# Finding the pressure that gives KTi2TaO6 (P4mm) a chosen maximum atomic spin moment

The target is a maximum atomic spin moment of 1.14 μB for KTi2TaO6 (P4mm), within 0.01 μB, and the variable to adjust is the pressure. Each run was a calculation with AM05 in VASP. Before these calculations, the structures were relaxed using a different method, PBE. The calculations were limited to the settings 0, 5, 10 and 15 GPa. Any answer therefore refers to one of these values rather than to a point in between.

Starting at 0 GPa gives a value of 1.10 μB. The first run used the setting at one end of the available range, and the value it gave was too low. This meant that only the settings on one side of it were left to try, so the next run used 10 GPa, which gave 1.17 μB. A linear estimate from the last two runs puts the target at roughly 5.7 GPa, so the next run was at 5 GPa, the closest setting available. It gives 1.14 μB. As this falls within the tolerance, no further runs were needed.